Using VASP 6.6.1 with mBJ, we search for the pressure at which the minimum direct gap of CaHf2PbO6 (Amm2) equals 4.21 eV within 0.02 eV. Each crystal structure was first relaxed with r2SCAN, and the calculations were then performed on the relaxed structures. The runs are restricted to 0, 2.5, 5 and 10 GPa, and no other settings can be used.

A first run at 10 GPa yields 4.05 eV.
At the extreme setting the value is too low. With no setting further out to try, the search has to continue on the opposite side, and 2.5 GPa is the next candidate. Its result is 4.30 eV.
A linear estimate from the last two runs puts the target at about 5.2 GPa. The nearest setting we can use is 5 GPa, giving 4.20 eV.
This is within the tolerance, so the search stops here.